For TiAlNi4 (F-43m), the biaxial strain in the (001) plane is varied until the density equals 7.077 g/cm³ within 0.004 g/cm³. All runs use CHGNet 0.3.0 in the chgnet package. Only the settings -2.4, -1.6, -0.8 and 0 % can be used for runs.

First, 0 % is tried, giving 7.046 g/cm³. The value so far is too low. Since stretching a crystal usually lowers its density, -1.6 % was run next. It gave 7.102 g/cm³. A straight line through the two latest results meets the target at about -0.89 %. The setting -0.8 % is taken as nearest and gives 7.079 g/cm³. The target is reached within the tolerance, and the search is stopped.